Which of 14 crystals that contain vanadium has a formation energy of -0.08 eV/atom, within 0.02 eV/atom? The formation energy is calculated with r2SCAN-L in VASP 6.6.1, one candidate at a time.

Earlier calculations give the volume per atom of each candidate:

| candidate | volume per atom (Å³) |
|---|---|
| VMoN2 (P312) | 9.398 |
| HfV2SiC4 (P3m1) | 12.139 |
| V2W3C5 (P-6m2) | 10.086 |
| Ti2VGe6 (C222) | 15.475 |
| HfV3C4 (Pm-3m) | 9.957 |
| TaV3C4 (Pm-3m) | 9.678 |
| VMoSi2C4 (P3m1) | 11.181 |
| V7Pt (Im-3m) | 13.489 |
| VGa (P4/mmm) | 13.798 |
| NbV3C4 (Pm-3m) | 9.670 |
| TaVGe (I4/mmm) | 16.347 |
| NbVC2 (R-3m) | 10.171 |
| Hf3VCo4 (Im-3m) | 14.987 |
| VMo (Cmmm) | 14.560 |

Among crystals that contain vanadium, a larger volume per atom has mostly gone with a higher formation energy in earlier results. The choice follows this trend.

The first candidate is Ti2VGe6, with a formation energy of -0.24 eV/atom.

The last result is too low. A larger volume per atom points to TaVGe (16.347 Å³), which gives -0.09 eV/atom.

That matches -0.08 eV/atom within the tolerance. The search stops after two runs.